**Candidates among crystals that contain magnesium for a set effective electron mass**

Which of 11 crystals that contain magnesium has an effective electron mass of 0.127 mₑ, within 0.010 mₑ? The effective electron mass is calculated for one candidate at a time with PBE+D3(BJ) in GPAW 26.7.0. The calculations start from structures that had already been relaxed with PBEsol.

Known minimum direct gaps from earlier calculations, one per candidate:

| candidate | minimum direct gap (eV) |
|---|---|
| Mg2HgTe3 (P3m1) | 0.7 |
| MgSiN2 (R3m) | 1.6 |
| Mg2SnH2O5 (Imm2) | 2.5 |
| MgZnAsF (P3m1) | 1.1 |
| MgZnCd2Se4 (Amm2) | 1.1 |
| MgZn6HgS8 (P3m1) | 1.2 |
| MgZn3Se4 (I-42m) | 1.6 |
| MgZn3Te4 (I-42m) | 1.5 |
| Mg2GeH2O5 (Imm2) | 4.0 |
| Mg2Cd2TeSe3 (P3m1) | 1.0 |
| MgZn2CdS4 (P3m1) | 1.7 |

Among crystals that contain magnesium, a larger minimum direct gap has mostly gone with a larger effective electron mass in earlier results, and the search uses this.

We begin with MgZn2CdS4. Its effective electron mass comes out as 0.185 mₑ.

Since the value exceeds the target, we pick MgZn6HgS8, with a smaller minimum direct gap of 1.2 eV. Its result is 0.194 mₑ.

The rule of thumb fails for MgZn6HgS8, whose result is further from the target. Since the minimum direct gap does not tell the whole story, the search continues. To bring the value down, the next choice has a smaller minimum direct gap: Mg2HgTe3, with 0.7 eV, giving 0.079 mₑ.

Drawing a straight line through the last two points gives a minimum direct gap of about 0.9 eV for the target. Mg2Cd2TeSe3, with 1.0 eV, is the nearest remaining candidate and gives 0.120 mₑ.

Mg2Cd2TeSe3 gives 0.120 mₑ and thus meets the target of 0.127 mₑ.